Screening crystals that contain hafnium by band gap

The question is which of 10 crystals that contain hafnium has a band gap of 3.58 eV, within 0.20 eV. We calculate the band gap one candidate at a time with SCAN in GPAW. Structural relaxation was done separately and earlier, with PBE. Here is the known mean atomic mass for every candidate.

| candidate | structure | mean atomic mass (u) |
|---|---|---|
| Hf2TiGeO8 | P2 | 50 |
| HfSi2O6 | C2 | 37 |
| Zr3HfO8 | P-4m2 | 48 |
| Zr3HfS8 | P-4m2 | 59 |
| Li2HfCoP2 | P-4m2 | 52 |
| HfW2N3 | P-3m1 | 98 |
| ZrHf2SiO8 | P-4m2 | 50 |
| HfS2 | P4_2/nmc | 81 |
| HfSiO4 | F-43m | 45 |
| ZrHf2GeO8 | P-4m2 | 54 |

Earlier results for crystals that contain hafnium show that a higher mean atomic mass mostly goes with a smaller band gap. We use that to guide the choice.

Our first run is on HfSiO4, which gives 5.31 eV. Above target, so on to Zr3HfS8, where the mean atomic mass is higher (59 u). It gives 1.23 eV. The result is below target, so a lower mean atomic mass is called for. Zr3HfO8 has 48 u and comes out at 4.73 eV. The straight line through the two most recent results hits the target at about 52 u in mean atomic mass. Nearest remaining is Li2HfCoP2, at 52 u, giving 0.00 eV. Since the value is too low, we try Hf2TiGeO8, which has a lower mean atomic mass of 50 u. Result: 3.47 eV. Done. Hf2TiGeO8 gives 3.47 eV, close enough to 3.58 eV, and it took five runs.